# Choosing the biaxial strain in the (0001) plane that gives In5As2P3 (R3m) a wanted strain normal to the plane

Here the task is to find which biaxial strain in the (0001) plane gives In5As2P3 (R3m) a strain normal to the plane of 2.0 %, within 0.2 %, and GFN1-xTB calculations in tblite do the work. We're limited here, because the only settings available for a run are -2.4, -1.2, +1.2 and +2.4 %.

Beginning at +2.4 %, the result is -2.0 %. What we have so far is too low. Physics helps here: a crystal that is stretched in a plane usually gets thinner across it. Following that, the next setting is -1.2 %, and it gives 1.1 %.

The linear estimate from the last two runs is about -2.2 %. We take -2.4 %, as close as we can get, which gives 2.1 %. So we have hit the target of 2.0 % within the tolerance, and it took three runs in total.